For Ti (hcp), the basal-plane product of resistivity and mean free path depends on biaxial strain in the (0001) plane. The aim is a value of 12.46 ×10⁻¹⁶ Ω m², within 0.05 ×10⁻¹⁶ Ω m². The calculations are done with PBEsol in the unnamed plane-wave code. The settings at which a calculation may be performed are restricted to -2.4, -1.6, -0.8 and 0 %.

Start at 0 %. The result is 12.36 ×10⁻¹⁶ Ω m².

An end setting was tried first, and the value was too low. The remaining settings all lie on one side of it. Next comes -0.8 %, which gives 12.62 ×10⁻¹⁶ Ω m². Between -0.8 % and 0 % there is no other setting. The target, 12.46 ×10⁻¹⁶ Ω m², falls between their results. Neither is close enough. The best result is 12.36 ×10⁻¹⁶ Ω m², from 0 %. Interpolating linearly gives an estimate of about -0.31 %.